## Finding the pressure that gives Hg3SeS2 (P3m1) the band gap we want

We want the pressure at which the band gap of Hg3SeS2 (P3m1) reaches 0.587 eV, within 0.006 eV, and we find it with PBE0 calculations in VASP. We don't relax the structures in these runs. That step uses PBE, a different method, and happens first. We can only run calculations at 0, 2, 4 and 6 GPa, so those are the settings we have to work with.

We start at 0 GPa and get 0.640 eV. Starting at an end of the range, we get a value that is too high. That leaves one direction to search in. 2 GPa comes next and gives 0.591 eV. We now hit 0.587 eV within the tolerance, which finishes the search after two runs.